## Search over pressure for a target minimum direct gap in TaNbO5 (Cmcm)

At which pressure does the minimum direct gap of TaNbO5 (Cmcm) come to 1.44 eV, within 0.04 eV? We answer this with PBE runs in VASP 6.6.1. The setup allows runs at 0, 2, 4 and 8 GPa and at no other settings.

The run at 0 GPa gives 1.33 eV. The first run uses a setting at the edge of the range and falls short. With settings left on one side only, the search moves to 4 GPa, which yields 1.62 eV. Drawing a straight line through the last two points puts the target near 1.5 GPa. At 2 GPa, the nearest option, we obtain 1.42 eV. That lies close enough to 1.44 eV, and the search ends after three runs.